The task: find which of 11 crystals that contain aluminium reaches a band gap of 1.07 eV, within 0.10 eV, calculating one candidate at a time with PBE in GPAW. The crystal structures come from an earlier relaxation with PBEsol.

The mean atomic mass of each candidate is already known:

```
candidate            mean atomic mass (u)
Zn3Al2GaIn3O12 (Cm)                  40.8
Al3GaIn2P6 (Cm)                      47.2
Al5Ru3Mo3 (Cm)                       66.0
GaAlN2 (P4/mmm)                      31.2
ScAlIn2N4 (Cmmm)                     44.7
MgAlGa3CdO8 (R3m)                    35.8
LiAl7 (P-6m2)                        24.5
AlInB10As12 (Cm)                     47.9
Zn2Al3InO8 (R-3m)                    32.5
Al6CoPt3 (P3m1)                      80.6
LaMnAl2 (P4/mmm)                     62.0
```

Among crystals that contain aluminium, a higher mean atomic mass mostly goes with lower values of band gap, according to earlier results. The search uses this.

The search starts with LaMnAl2: 0.00 eV. The value is too low, so ScAlIn2N4 is tried next for its lower mean atomic mass of 44.7 u. It gives 1.11 eV. That meets the target of 1.07 eV, and the search stops after two runs.